Here we ask which of 12 crystals that contain mercury comes within 0.04 eV/atom of a formation energy of -0.49 eV/atom. Calculations with r2SCAN in VASP are run for one candidate after another.

For every candidate, the mean atomic mass is known in advance and listed below.

```
candidate         structure  mean atomic mass (u)
MgHg3Te4                 Pm                 142.1
HgGeO3                  R32                  64.2
Hg2Ge          antifluorite                 157.9
Mg3Zn2HgSe2S4            Cm                  57.5
Zn4HgTe5                I-4                 110.0
Zn2CdHg3Se3S3          P31m                  98.2
Zn2CdHg2S5             Imm2                  80.5
HgGeSnO                 R3m                 102.0
Mg2CdHgSeS3            Amm2                  67.1
In5Hg                 P-6m2                 129.1
BaHg2AsP               P4mm                 128.9
Cd2Hg3Se2S3             R3m                 108.1
```

For crystals that contain mercury, earlier results point to a simple trend: the mean atomic mass and the formation energy tend to rise together, so a higher mean atomic mass mostly means a higher formation energy. That trend guides our choice.

The first candidate is Zn2CdHg2S5, and its formation energy comes out at -0.61 eV/atom. We are too low, which points to a crystal with a higher mean atomic mass. With 98.2 u, Zn2CdHg3Se3S3 fits, and it gives -0.52 eV/atom. This is the crystal we were looking for.